We look for the strain along [100] under uniaxial stress that brings the transverse strain of Pt4Si3Ge (Pm) to -0.4 %, allowing a tolerance of 0.1 %. The calculations use PET-OMat-S in UPET 0.3.1. Calculations are available only at -2.4, -1.2, +1.2 and +2.4 %, so the answer has to be one of these settings.

The search opens with a run at -2.4 %, which gives 1.0 %. At present the result is too high. We know that a crystal that is stretched in one direction usually shrinks across it, and this points towards +1.2 %. That setting gives -0.5 %. The result is therefore acceptable and no further runs are needed.